The aim was to find the biaxial strain in the (001) plane for which the volume per atom of Ti3VO8 (Cm) equals 11.65 Å³ within 0.01 Å³. All runs used MACE-MPA-0 in MACE. Calculations are available only at the following settings: -1, -0.5, 0, +0.5 and +1 %.

We began at 0 %, which yields 11.75 Å³. Because stretching a crystal usually gives it more volume, a value that is too high indicates on which side the target lies. The next run was therefore made at −1 % and yielded 11.66 Å³. With the target of 11.65 Å³ reproduced within the tolerance, the search is complete.